The question is which share of Cl replaced by Br brings the band gap of KCl (CsCl type) to 5.553 eV within 0.050 eV. I calculate this with r2SCAN+D4 in VASP. Runs were possible only at 0, 25, 50, 75 and 100 %, so the answer is limited to these settings.

My first run is at 50 % and yields 5.188 eV. That is too low, and from one run I cannot tell which way to go, so I make a second run at 75 %. It gives 5.021 eV. That moved away from the target, so the next run is at 25 %, on the other side, with 5.530 eV. That is close enough to 5.553 eV: 25 % gives 5.530 eV. I needed three runs.

For reference, here are all of these runs in the order in which I carried them out.

```json
[
  {"share replaced (%)": 50, "band gap (eV)": 5.188},
  {"share replaced (%)": 75, "band gap (eV)": 5.021},
  {"share replaced (%)": 25, "band gap (eV)": 5.530}
]
```